### The shear modulus of crystals of four elements and the search for a target value

The question is which of 12 crystals of four elements reaches a shear modulus of 50.3 GPa, to within 2.0 GPa. Each candidate is calculated in turn using SevenNet-l3i5 in SevenNet.

The volume per atom of each candidate is known from earlier calculations and is listed in the table below.

| candidate | structure | volume per atom (Å³) |
|---|---|---|
| Hf4AlGeC2 | P-6m2 | 16.486 |
| LiTa2AgO6 | R3 | 11.889 |
| Zn4TeSe2S | P-42m | 24.174 |
| ZnCdHgS3 | Imm2 | 24.356 |
| ZrNb2Pb3O9 | Pm | 14.356 |
| LaYNb2O8 | C2 | 13.576 |
| HfNbRu2O8 | P2/m | 11.673 |
| Si2GeSnC2 | P3m1 | 15.581 |
| LaGdCuO4 | Cmcm | 13.864 |
| Zn2WGeO6 | R3 | 12.504 |
| K2NbBiO6 | Fm-3m | 14.260 |
| Mg2GaAgS4 | Pmn2_1 | 22.633 |

For crystals of four elements, earlier results show that a larger volume per atom mostly goes with a lower shear modulus, and the choice of candidates followed this trend.

The first calculation, for Si2GeSnC2, gives 33.0 GPa. This is too low, so a crystal with a smaller volume per atom is next: HfNbRu2O8, whose volume per atom is 11.673 Å³. It gives 75.3 GPa. From a straight line through the last two results, the target should lie at a volume per atom of about 13.983 Å³. LaGdCuO4, at 13.864 Å³, is the nearest of those left and gives 49.3 GPa. This crystal is therefore the one the search was looking for.